Calculations with PBE+D3(BJ) in VASP were used to find the strain along [001] under uniaxial stress at which As2Se3 (C2/m) has a density of 5.58 g/cm³, within 0.01 g/cm³. Runs can be performed at -2, -1, 0, +1 and +2 %, and at no other setting.

At 0 %, the first calculation gave 5.61 g/cm³. So far the result is too high. It is known that stretching a crystal usually lowers its density. The search therefore moves to +1 %. There the value is 5.58 g/cm³. This lies within the tolerance of the target value. No further runs are needed.